Strain along [010] under uniaxial stress as a means of setting the minimum direct gap of ScNbN2O (Cmmm)

Using VASP at the HSEsol level, we search for the strain along [010] under uniaxial stress at which the minimum direct gap of ScNbN2O (Cmmm) equals 2.67 eV within 0.01 eV. Prior to these calculations, all structures had been relaxed using PBE. The set of settings at which runs were possible comprises -1, 0, +1 and +2 % and no others.

We begin at 0 %, which gives 2.60 eV. Because the value is too low and one run alone does not reveal which way to proceed, a second calculation at +1 % is carried out. It returns 2.67 eV. With this result inside the tolerance, the search is complete after two runs in total.